**Screening crystals that contain selenium for a given density**

Which of these 8 crystals that contain selenium has a density of 7.71 g/cm³, within 0.10 g/cm³? We calculate the density with SevenNet-0+D3(BJ) in SevenNet, one candidate at a time.

For every candidate we already know the mean atomic mass, as the following table shows.

\begin{tabular}{lrr}
\hline
candidate & structure & mean atomic mass (u) \\
\hline
Bi5SbSe6 & P3m1 & 136.71 \\
ZrSe2 & P4\_2/nmc & 83.06 \\
Li3PSe4 & I-42m & 45.96 \\
Ga2In2Se3S & P3m1 & 79.76 \\
ZnSe & R3m & 72.18 \\
Sb4Te3Se3 & Pm & 110.68 \\
Ga7InSe7S & P3m1 & 74.23 \\
BiSe2 & C2/m & 122.31 \\
\hline
\end{tabular}

Among crystals that contain selenium, a higher mean atomic mass has mostly gone with a higher density in earlier results. This tells us where to look first.

1. The search starts at Ga7InSe7S, and the density we obtain is 4.93 g/cm³.
2. Since we are below the target, we move to a higher mean atomic mass. The candidate is Bi5SbSe6 (136.71 u), and it gives 7.83 g/cm³.
3. That is too high, so we turn to a crystal with a lower mean atomic mass: BiSe2, with 122.31 u. It gives 7.67 g/cm³.

This crystal meets the target of 7.71 g/cm³ within the tolerance, so it is the one we were looking for. The search took three runs.